At which pressure does the lattice parameter a of SiGeSn2 (R3m) reach 4.2714 Å, within 0.0020 Å? Calculations with r2SCAN in VASP answer this. The available settings are 0, 0.5, 1 and 1.5 GPa. No others can be used.

First, a run at 0 GPa. It gives 4.2949 Å.

A value that is too high calls for a change of setting. Since pressure usually shortens the lattice parameters, the change went toward 1 GPa. This gave 4.2718 Å.

This is within the tolerance, and the search ends.